# A wanted minimum optical phonon frequency within a set of crystals of space group I-4m2 that contain arsenic

The task is to find, among 16 crystals of space group I-4m2 that contain arsenic, one whose minimum optical phonon frequency is 33 cm⁻¹ to within 2 cm⁻¹. Each candidate is calculated in turn with PET-OMAD-S in UPET.

For each candidate, the bulk modulus is known from previous calculations. We list these values first.

| candidate | bulk modulus (GPa) |
|---|---|
| Ga2InSbAs2 | 54.2 |
| Ga5AsP4 | 75.1 |
| In5Sb2As3 | 47.1 |
| AlGa2AsP2 | 74.8 |
| AlGa2SbAs2 | 58.1 |
| In2CuAsS2 | 64.4 |
| GaIn2SbAs2 | 49.5 |
| Ga2InAs3 | 59.6 |
| Ga5SbAs2P2 | 65.5 |
| In3As2P | 55.9 |
| Al2InAs2N | 86.9 |
| AlIn2SbAs2 | 51.4 |
| Ga3As2P | 68.4 |
| In5AsP2N2 | 81.8 |
| Al3As2P | 72.0 |
| Al5As2P3 | 76.8 |

Among crystals of space group I-4m2 that contain arsenic, a higher bulk modulus has mostly gone with a higher minimum optical phonon frequency in earlier results. This tells us where to look first. We begin with Ga3As2P, which gives 66 cm⁻¹. To bring the result down, we pick a crystal with a lower bulk modulus, namely GaIn2SbAs2 at 49.5 GPa. The calculation gives 40 cm⁻¹. The result is above the target, so the next candidate should have a lower bulk modulus. We take In5Sb2As3, whose bulk modulus is 47.1 GPa, and get 34 cm⁻¹. This result agrees with 33 cm⁻¹ within the tolerance, and the search ends with this crystal after three runs.